Which of 10 crystals that contain oxygen has a volume per atom of 10.40 Å³, within 0.10 Å³? The volume per atom is calculated for one candidate at a time with PBEsol in VASP 6.6.1.

Known values of mean atomic mass for the candidates are listed in the following table.

```
candidate,structure,mean atomic mass (u)
VSbO4,P4/nbm,39
Li2GeTeO6,R3,31
CaGeSnO5,C2/c,39
NaAg7O4,R-3m,70
Zr2GeSnO8,P-4m2,42
TaIrO4,Pmn2_1,73
Ga2SiGeO7,Cm,32
TiSi2SnO8,Pmmm,29
RuO2,P4_2/mnm,44
TiCd2SnO6,R3,49
```

Previous calculations on crystals that contain oxygen show that a larger volume per atom is mostly found together with a higher mean atomic mass. The next candidate is chosen with this in mind.

1. The search starts with TaIrO4, and the result is 11.25 Å³.
2. Since the value exceeds the target, the next candidate has a lower mean atomic mass. This is NaAg7O4 (70 u), which yields 17.54 Å³.
3. NaAg7O4 does not follow the expected trend: its result lies further from the target. This shows that mean atomic mass is not all that counts. The search continues. Since the value exceeds the target, the next candidate has a lower mean atomic mass. This is TiSi2SnO8 (29 u), which yields 9.64 Å³.
4. A straight line through the last two results puts the target at a mean atomic mass of about 33 u. Of the remaining candidates, Ga2SiGeO7 comes closest (32 u), and it gives 10.86 Å³.
5. On a linear estimate from the last two results, a mean atomic mass of roughly 31 u is required. The nearest remaining candidate is Li2GeTeO6, at 31 u, which yields 10.47 Å³.

With this result inside the tolerance, the crystal is identified and the search stops.